At which biaxial strain in the (001) plane does the strain normal to the plane of GeSnO3 (C2/m) reach −1.47 %, within 0.20 %? This was determined with vdW-DF-cx calculations in SIESTA. Only the settings -1.5, -0.75, +0.75 and +1.5 % were accessible in the calculations.

A value of −0.81 % is obtained in the first run, at +0.75 %.

Given that a crystal that is stretched in a plane usually gets thinner across it, and that the value so far is too high, the next setting is +1.5 %. It gives −1.58 %.

With this value inside the tolerance, the search is complete.

By interpolation, the setting that gives exactly −1.47 % is close to +1.393 %.